Screening of crystals that contain tungsten for a target effective electron mass

The task is to find which of 13 crystals that contain tungsten has an effective electron mass of 1.56 mₑ, within 0.10 mₑ. The effective electron mass is calculated for one candidate at a time with PBEsol in VASP 6.6.1. Values of minimum direct gap for each candidate, from earlier calculations, are listed below.

```
candidate   structure  minimum direct gap (eV)
Li2WSnS6           R3                      0.6
LiLaW2S8          I-4                      0.9
AlCuW2O8         C2/c                      1.1
Mg2CrWO8         Amm2                      2.6
WPbO4          I4_1/a                      3.2
WTeO6          P4/mbm                      0.7
Sr2MgWO6         I4/m                      3.0
WSi3Pb3O12         R3                      3.8
Li2W2O7           P-1                      3.6
Cu2WSnO6          R-3                      0.7
K2WO4            C2/m                      4.7
ZnWO4            P2/c                      2.8
WPbO5            I4mm                      0.7
```

Among crystals that contain tungsten, a larger minimum direct gap has mostly been found together with a larger effective electron mass in earlier results. This trend is used to select candidates. For WSi3Pb3O12, the first candidate, the calculated effective electron mass is 3.48 mₑ. Above target. Next is AlCuW2O8, with a smaller minimum direct gap (1.1 eV). Result: 1.53 mₑ. The crystal therefore matches the target, and no further candidates are needed.